**A crystal with the target band gap among crystals that contain potassium**

The aim of this search is a band gap of 1.130 eV within 0.200 eV among 16 crystals that contain potassium. The band gap of each candidate was calculated individually with WC in GPAW 26.7.0. The crystal structures had been relaxed with r2SCAN before these calculations. I used the already known mean atomic masses of the candidates, collected in the following table.

```
candidate  structure  mean atomic mass (u)
KMgBi         P4/nmm                  90.8
KIO3            P6_3                  42.8
KGa2AuTe4        I-4                 110.7
K2TeBrF6       Fm-3m                  40.0
K2SnCl6        Fm-3m                  45.5
K2NbVO6        Fm-3m                  31.8
KAg2BN2       I4/mmm                  48.9
K2CuCl4       P4/mmm                  40.5
KGaTe2         I-42d                  91.0
K2SnBr6        Fm-3m                  75.1
KLaHf2O6        Amm2                  63.1
KClO3           Pnma                  24.5
KAu2BN2       I4/mmm                  78.6
KAsTe2        P4/mbm                  92.3
K2GaBO4        F-43m                  27.8
KCSN            Pbcm                  24.3
```

In earlier results for crystals that contain potassium, the ones whose mean atomic mass is higher mostly have a band gap that is smaller. This trend, which I apply only within crystals that contain potassium, guided the choice.

Starting with KGa2AuTe4, I obtain 0.000 eV.

Since the result falls short of the target, the next candidate has a lower mean atomic mass. I took KAsTe2 (92.3 u) and obtained 0.000 eV.

To raise the result, I turned to K2SnBr6, which has a lower mean atomic mass of 75.1 u. Its result is 1.134 eV.

That is within the tolerance of the target, and I stopped the search at this crystal.